The aim is to find, among 8 silicon vacancies in crystals that contain tin, a crystal with a defect formation energy of 1.97 eV within 0.10 eV. Candidates are calculated one after another with PET-OMAD-S in UPET.

Below, the outward shift of the neighbours of each candidate is given as found in earlier calculations.

| candidate | crystal structure | defect | mean outward shift of neighbours (Å) |
|---|---|---|---|
| Si4Ge3Sn | P3m1 | Si vacancy (site 4 of 4), cell of 31 atoms | -0.207 |
| Si3SnC4 | Cm | Si vacancy (site 3 of 3), cell of 31 atoms | 0.472 |
| Si4Ge2SnC3 | R3m | Si vacancy (site 3 of 4), cell of 29 atoms | 0.427 |
| SiSn | R3m | Si vacancy (site 2 of 5), cell of 29 atoms | -0.341 |
| Si3GeSnC3 | P3m1 | Si vacancy (site 3 of 3), cell of 31 atoms | 0.243 |
| Si5Sn | P2_1/m | Si vacancy (site 1 of 5), cell of 23 atoms | -0.462 |
| Si5Sn2C | Cmm2 | Si vacancy (site 1 of 3), cell of 31 atoms | -0.317 |
| Si7Sn | P-4m2 | Si vacancy (site 3 of 4), cell of 31 atoms | -0.314 |

Among silicon vacancies in crystals that contain tin, a larger outward shift of the neighbours mostly goes with a higher defect formation energy, according to earlier results. The search uses this to choose the next candidate. We start with the Si vacancy in Si3SnC4, which gives 6.87 eV. The result lies above the target. The next candidate therefore has a smaller outward shift of the neighbours: the Si vacancy in Si5Sn, at -0.462 Å, which gives 2.05 eV. This meets the target: the Si vacancy in Si5Sn gives 2.05 eV.